We look for the biaxial strain in the (100) plane at which the mean nearest-neighbour distance of CuSbS2 (Pnma) reaches 2.3153 Å within 0.0010 Å, and answer this with PET-OMat-S+D3(BJ) calculations in UPET 0.3.1. Only the settings -2.4, -1.2, 0, +1.2 and +2.4 % are open to calculation.

Our first run uses 0 % and returns 2.3230 Å. The value so far is too high. Since stretching a crystal usually moves its atoms apart, the next run moves to -1.2 %, which gives 2.3147 Å. This is close enough to the target of 2.3153 Å, which ends the search after two runs.